Task: find which of 9 films that contain platinum has a work function of 4.9 eV, within 0.1 eV. The work function is calculated for one candidate at a time, with PBE in GPAW. From earlier calculations, the mean nearest-neighbour distance of every candidate is known. It is listed below.

```json
[
  {"candidate": "NiPtSi2(010)", "crystal structure": "Pmn2_1", "film": "16.2 Å", "mean nearest-neighbour distance (Å)": 2.358},
  {"candidate": "BaPtSb(11-20)", "crystal structure": "P-6m2", "film": "6.9 Å", "mean nearest-neighbour distance (Å)": 2.905},
  {"candidate": "PtGe2(100)", "crystal structure": "Pnnm", "film": "5.8 Å", "mean nearest-neighbour distance (Å)": 2.456},
  {"candidate": "CuPtSn2(010)", "crystal structure": "Pnnm", "film": "3.6 Å", "mean nearest-neighbour distance (Å)": 2.652},
  {"candidate": "PtSi(010)", "crystal structure": "–", "film": "7 Å, Pt at the surface", "mean nearest-neighbour distance (Å)": 2.396},
  {"candidate": "PtF4(110)", "crystal structure": "Fdd2", "film": "10.1 Å", "mean nearest-neighbour distance (Å)": 1.924},
  {"candidate": "Na4PdPtAs4(100)", "crystal structure": "C2/m", "film": "6.8 Å", "mean nearest-neighbour distance (Å)": 2.712},
  {"candidate": "HfPtGe2(100)", "crystal structure": "Pmn2_1", "film": "5.8 Å", "mean nearest-neighbour distance (Å)": 2.627},
  {"candidate": "Pt2Si3(0001)", "crystal structure": "P6_3/mmc", "film": "12.1 Å", "mean nearest-neighbour distance (Å)": 2.452}
]
```

The choice follows a trend seen in earlier results. For films that contain platinum, those with a larger mean nearest-neighbour distance mostly have a smaller work function.

The first run is on PtF4(110). It gives 8.3 eV.

Too high. Next is a crystal with a larger mean nearest-neighbour distance: PtGe2(100), at 2.456 Å. It gives 4.5 eV.

A linear estimate puts the target at about 2.400 Å in mean nearest-neighbour distance. The nearest candidate left is PtSi(010), with 2.396 Å. Result: 4.9 eV.

This is the crystal that was looked for. The search ends after three runs.